We want the share of Fe replaced by Pd at which Fe (bcc) has a lattice parameter a of 2.852 Å, to within 0.004 Å. The runs below use PET-OMat-S in UPET 0.3.1. For this question, the choice is limited to 0, 3.12, 6.25 and 12.5 %, since those are the only settings at which runs are possible.

At 6.25 %, the result is 2.872 Å. Since the value is too high and one run says nothing about direction, we add a run at 0 %, which yields 2.834 Å.

A linear estimate from the last two runs puts the target near 3.0 %. We run at 3.12 %, the closest available setting, and get 2.855 Å. That meets the target within the tolerance, which ends the search after three runs.